So for Ag (fcc), we're looking for the share of Ag replaced by Pd where the lattice parameter a comes out at 4.095 Å, within 0.010 Å. The runs are PBE, done in VASP. Runs are possible at 0, 25, 50, 75 and 100 %. That's the full list.

Start with 75 %. It comes out at 3.987 Å. That's too low. One run doesn't tell us which way to go. So we try 25 % next. It gives 4.090 Å. That is inside the tolerance. We end the search after two runs.